Searching crystals of three elements for a given electronic permittivity

The question is which of these 11 crystals of three elements has an electronic permittivity of 5.4, within 0.2. The electronic permittivity is calculated with PBE in VASP 6.6.1, one candidate at a time.

Earlier calculations already provide the band gap of all candidates:

```
candidate	band gap (eV)
ScBN2 (R3m)	2.5
Li8TiO6 (R-3)	3.3
Cs3NbO8 (I-42m)	2.9
SnSiO4 (I-4)	3.2
TaVO5 (Pmc2_1)	1.5
Al5AsP4 (I-4)	1.6
YCuO2 (P6_3/mmc)	2.6
ScBO3 (R-3c)	4.1
InPS4 (I-4)	2.4
LiClO4 (Cmcm)	5.7
Sr2SeO (R-3m)	2.0
```

For crystals of three elements, earlier results link a larger band gap to a lower electronic permittivity in most cases. This is used to pick the next candidate.

1. The search begins with YCuO2, which gives 4.9.
2. Too low. The next candidate is InPS4, whose band gap is smaller at 2.4 eV, and it gives 5.4.

That matches the target within the tolerance, so the search stops with this crystal.